**Finding the biaxial strain in the (0001) plane that gives LiAuF6 (R-3) a set volume per atom**

We calculate the volume per atom of LiAuF6 (R-3) with SevenNet-0 in SevenNet 0.13.0 at several values of the biaxial strain in the (0001) plane until it equals 13.247 Å³ within 0.020 Å³. The available settings are -1.6, -0.8, 0, +0.8 and +1.6 %, and no others.

At 0 %: 13.357 Å³.

The value is too high. Since stretching a crystal usually gives it more volume, the next setting is -0.8 %, which gives 13.256 Å³. This matches 13.247 Å³ within the tolerance. The search ends after two runs.